At which biaxial strain in the (0001) plane does the density of Al6Ni (R-3m) come to 3.64 g/cm³, within 0.01 g/cm³? We answered this with PBEsol calculations in VASP. Only -3.6, -2.4, -1.2 and 0 % are available as settings for the runs.

We started at -2.4 %. This gives 3.59 g/cm³. The current result is too low. Because stretching a crystal usually lowers its density, the search moved to -3.6 %, which gave 3.64 g/cm³. This is within the tolerance, and the search ends.